## Zn2TeSe (R3m): setting the mean nearest-neighbour distance by strain along [0001] under uniaxial stress

This brief seeks the strain along [0001] under uniaxial stress that brings the mean nearest-neighbour distance of Zn2TeSe (R3m) to 2.560 Å within 0.001 Å, using SevenNet-0 in SevenNet 0.13.0. Only the following settings can be calculated: 0, +1, +2 and +3 %.

The search starts at 0 %, which gives 2.542 Å. With the result too low and given that stretching a crystal usually moves its atoms apart, the search moves to +1 %: 2.547 Å.

The straight line through the two most recent runs meets the target at about +3.6 %. At +3 %, the nearest setting, the result is 2.560 Å. The result is close enough to the target, and no further runs are needed.

Table of runs, in order of execution:

```
strain (%)  mean nearest-neighbour distance (Å)
0                                         2.542
1                                         2.547
3                                         2.560
```